The task is to find the biaxial strain in the (0001) plane that brings the in-plane stress of Zr5CdPb3 (P6_3/mcm) to -2.77 GPa, within 0.30 GPa. Calculations with PBEsol in GPAW answer it. We restrict the search to -1, -0.5, +0.5 and +1 %, since the setup allows runs at these settings only.

At -0.5 %, the first calculation yields -1.31 GPa.
The result so far is too high. Since more stretching needs more tensile stress, the search moves to -1 %, which gives -2.67 GPa.
This falls within the tolerance, which completes the search in two runs.